# Finding the strain along [0001] under uniaxial stress that gives BaSrCaMgSi2O8 (P3m1) the wanted uniaxial stress

This entry tracks the search for the strain along [0001] under uniaxial stress that brings the uniaxial stress of BaSrCaMgSi2O8 (P3m1) to -7.515 GPa, within 0.700 GPa, using PBE calculations in VASP. Runs exist for -3, -1.5, +1.5 and +3 % and for no other settings.

A first calculation at +1.5 % comes out at 2.984 GPa. So far the result is too high. We know that more stretching needs more tensile stress, so the search moves to -3 %. That run gives -7.594 GPa. This is close enough to the target of -7.515 GPa, and the search ends after two runs. By interpolation between runs, the setting for exactly -7.515 GPa is about -2.97 %.